## Finding a crystal with a given elastic constant C13 among crystals that contain silver

Here is our question. Which of 10 crystals that contain silver has an elastic constant C13 of 35.66 GPa, within 2.00 GPa? We calculate the elastic constant C13 for one candidate at a time, using MACE-MPA-0 in MACE. Earlier calculations give the formation energy of each candidate. The table below lists these values.

```
candidate    structure  formation energy (eV/atom)
CuAg2Sn          I-4m2                       0.054
AgAuPd2Sn2        P3m1                      -0.252
AgAuPdBi          R-3m                      -0.069
Al2CuAgTe4       I-42m                      -0.354
NaTaNbAgO6          R3                      -2.367
AlCuAg2         P4/mmm                      -0.027
AgAu2Sn3         P-6m2                      -0.119
RbAg3O2          P-3m1                      -0.463
NiCu3Ag2Sn2        R3m                       0.080
NaAgS           I4/mmm                      -0.629
```

Earlier results for crystals that contain silver show a trend. Those with a higher formation energy mostly have a higher elastic constant C13. We use this to guide our choice.

The search starts at RbAg3O2. There the elastic constant C13 is 4.37 GPa. This result is too low. So we pick a crystal with a higher formation energy. We choose CuAg2Sn, whose formation energy is 0.054 eV/atom. It gives 67.56 GPa. A straight line through the last two results puts the target at a formation energy of about -0.207 eV/atom. Of the remaining candidates, AgAuPd2Sn2 comes nearest (-0.252 eV/atom), and it gives 73.05 GPa. With AgAuPd2Sn2, we got further from the target. The rule of thumb did not work here. Other things besides the formation energy matter. The search goes on. A lower formation energy should bring the value down, so we try Al2CuAgTe4 (-0.354 eV/atom) and find 35.41 GPa. This crystal fits. The search is over.